### Results of the density search over crystals that contain molybdenum

Here is the search for a density of 10.7 g/cm³, within 0.3 g/cm³, among 12 crystals that contain molybdenum. Each candidate was calculated in turn with PET-OMAD-S in UPET.

Here are the known values of the mean atomic mass for all the candidates.

```
candidate                  mean atomic mass (u)
AgMo3 (Cu3Au type)                        98.93
MoN (NiAs type)                           54.98
Ti7MoN8 (P2/m)                            33.94
TaVMo2C4 (R3m)                            58.98
BaMoO3 (cubic perovskite)                 56.26
Zr2Mo3Sn2C3 (P3m1)                        74.38
NaMoSO (R3m)                              41.75
TiMoSiGe (P3m1)                           61.13
TaMo2 (Fmmm)                             124.28
WMo (Cmme)                               139.90
TiMoN2 (P-3m1)                            42.96
KNaCu2Mo2N4 (P-42m)                       43.71
```

To choose, I relied on what earlier results show for crystals that contain molybdenum: where the mean atomic mass is higher, the density is mostly higher too.

TiMoN2 came first and gave 7.4 g/cm³. The value was below the target. Going to a higher mean atomic mass meant TiMoSiGe, at 61.13 u, which gave 6.7 g/cm³. That moved away from the target. So for TiMoSiGe the mean atomic mass alone doesn't decide it. Since the result was too low, I moved to a crystal with a higher mean atomic mass, AgMo3 (98.93 u), and got 10.7 g/cm³. Since this is within the tolerance, this crystal is the answer, found after three runs.